The question is at which pressure the band gap of ZrHfPb2O6 (P4/mmm) reaches 2.482 eV, within 0.004 eV. Calculations with PBE in Quantum ESPRESSO 7.5 are used to answer it. No settings other than 0, 4, 8 and 16 GPa can be run.

At 0 GPa, the first calculation gives 2.367 eV. The first run used an extreme setting, and its value was too low. Only settings on one side therefore remain. The next run uses 4 GPa. It gives 2.439 eV. A linear estimate based on the two most recent runs gives about 6.4 GPa. The nearest setting available is 8 GPa, and the result there is 2.481 eV. This meets the target of 2.482 eV within the tolerance. Three runs were needed in total.

Table 1 gathers the runs described in this section. Each row corresponds to one run, in the order performed.

```
pressure (GPa)  band gap (eV)
0                       2.367
4                       2.439
8                       2.481
```